Aluminium-doped crystals: search by substitution energy

We search 13 aluminium-doped crystals for one with a substitution energy of -3.112 eV, within 0.100 eV, and calculate each candidate in turn with PET-OMat-S in UPET.

Previous calculations supply the change in volume per atom for all candidates. We list them here.

```
candidate,crystal structure,defect,change in volume (%)
TaNbCo4,F-43m,"Al-doped, cell of 24 atoms",1.383
Ac4LiHgGe2,R-3m,"Al-doped, cell of 32 atoms",-0.249
Si2Sn,P3m1,"Al-doped, cell of 48 atoms",0.566
Ga2In3N5,Cm,"Al-doped, cell of 30 atoms",-2.754
Si2Ge,Cm,"Al-doped, cell of 24 atoms",0.723
SiGe7,Cmm2,"Al-doped, −1% biaxial strain in the (110) plane, cell of 32 atoms",0.180
RbZnF3,cubic perovskite,"Al-doped, cell of 40 atoms",-0.315
SiGe4,R-3m,"Al-doped, cell of 30 atoms",0.157
CoPdSi,P-62m,"Al-doped, cell of 27 atoms",0.860
Si7Ge3,R3m,"Al-doped, cell of 30 atoms",0.683
Si9Ge7,Pm,"Al-doped, cell of 32 atoms",0.862
HfSiC2,P3m1,"Al-doped, cell of 72 atoms",0.355
Ni2Si,Pnma,"Al-doped, cell of 24 atoms",1.400
```

The choice of candidates follows earlier results for aluminium-doped crystals, in which those with a larger change in volume per atom mostly show a higher substitution energy.

1. We begin with Al-doped CoPdSi and obtain a substitution energy of 0.810 eV.
2. This is too high, so we move to a crystal with a smaller change in volume per atom: Al-doped RbZnF3, with -0.315 %. It gives -3.061 eV.

This crystal meets the target of -3.112 eV, so the search ends after two runs.